Calculations with MS2 in VASP 6.6.1, one candidate at a time, are used to find which of 11 crystals that contain phosphorus has a density of 5.3 g/cm³, within 0.3 g/cm³.

The following table gives the known mean atomic mass of each candidate.

| candidate | structure | mean atomic mass (u) |
|---|---|---|
| TaW2MoP4 | Amm2 | 96.1 |
| GaAlP2 | P-4m2 | 39.7 |
| In3SbAsP | Cm | 95.4 |
| Al3GaAs2P2 | Pm | 45.3 |
| Al4AsP3 | Amm2 | 34.5 |
| InP | zinc blende | 72.9 |
| GaInP2 | P-4m2 | 61.6 |
| AlGaAsP | R3m | 50.7 |
| TaP | rock salt | 106.0 |
| BP | zinc blende | 20.9 |
| In2SbP | P-4m2 | 95.6 |

For crystals that contain phosphorus, earlier results suggest that the density tends to be higher when the mean atomic mass is higher. We let this guide the search.

1. We start with GaAlP2. The calculation gives 3.2 g/cm³.
2. We are below the target, so we move to GaInP2, with a higher mean atomic mass of 61.6 u. Its result is 4.5 g/cm³.
3. Drawing a straight line through the last two points, we expect the target near a mean atomic mass of 75.1 u. The closest remaining candidate is InP, at 72.9 u, which yields 4.7 g/cm³.
4. This is too low, so we turn to a crystal with a higher mean atomic mass: In3SbAsP, with 95.4 u. It gives 5.4 g/cm³.

This crystal meets the requirement, and we stop here after four runs.